### Which biaxial strain in the (0001) plane puts the volume per atom of MgZn3Se4 (P3m1) where I want it

Using PBE in Quantum ESPRESSO 7.5, I vary the biaxial strain in the (0001) plane until the volume per atom of MgZn3Se4 (P3m1) is 25.293 Å³ to within 0.080 Å³. My runs have to be done at one of 0, +1.5, +3 and +4.5 %.

First setting tried: 0 %. Result: 24.329 Å³. So far the result is too low. I know that stretching a crystal usually gives it more volume, so the next setting to try was +3 %. It gave 25.336 Å³. That matches 25.293 Å³ within tolerance. Done.